**Crystals with the Heusler structure: locating a target maximum zone-centre phonon frequency without LO shift**

Which of 16 crystals with the Heusler structure has a maximum zone-centre phonon frequency without LO shift of 267.17 cm⁻¹, within 10.00 cm⁻¹? Candidates are calculated one after another with MACE-MPA-0 in MACE.

Each candidate's mean atomic mass, known beforehand, is given in the following table.

```
candidate  mean atomic mass (u)
LiCrRu2                      65
CrCo2Ge                      61
AlRuMo2                      80
AlCo2W                       82
Cd2AgAu                     132
AgAuPb2                     180
GaCoRe2                     125
LiZn2Ru                      60
LiCo2Sn                      61
TiFe2C                       43
Ba2AgSb                     126
AlCu2Au                      88
FePd2Ir                     115
V2MnSi                       46
CuRh2Sn                      97
TiNbAl2                      49
```

For crystals with the Heusler structure, earlier results show that the maximum zone-centre phonon frequency without LO shift is mostly lower where the mean atomic mass is higher. This rule guides which candidate comes next. CrCo2Ge comes first. Its maximum zone-centre phonon frequency without LO shift is 206.72 cm⁻¹. Since the result falls short of the target, TiFe2C follows, its mean atomic mass being lower at 43 u. The result is 296.08 cm⁻¹. A straight line through the last two results puts the target at a mean atomic mass of about 49 u. Of the remaining candidates, TiNbAl2 comes nearest (49 u) and gives 263.66 cm⁻¹. With this result, the crystal sought has been found, and the search stops after three runs.